The question is which pressure gives SiGeSnS6 (Cc) a density of 3.230 g/cm³, with a tolerance of 0.020 g/cm³. PBE calculations in GPAW settle it. The available settings are 0, 1, 2 and 3 GPa. No other setting can be run.

At 0 GPa, the first calculation gives 2.947 g/cm³. It is known that pressure raises the density. Because the current value is too low, the next run used 1 GPa and obtained 3.094 g/cm³.

A straight line through the last two runs reaches the target at about 1.9 GPa. The nearest available setting, 2 GPa, gives 3.221 g/cm³. This is within the tolerance. The search is complete after three runs.